At what thickness of a film with (11-20) faces does the band gap of MgS2 (R-3m) reach 1.417 eV, to within 0.004 eV? We answer this with calculations using r2SCAN in VASP. The calculations can be carried out only at the following settings: 4, 10, 15.9 and 21.9 Å.

The first run, at 21.9 Å, gives 1.409 eV. With the first run made at a limit of the range and its value too low, settings on only one side are left for consideration. 10 Å is selected next. The result is 1.428 eV. Since the target falls between the values found at 10 Å and 21.9 Å, we try 15.9 Å, which sits between them, and obtain 1.419 eV. This lies within the tolerance, so we are finished after three runs.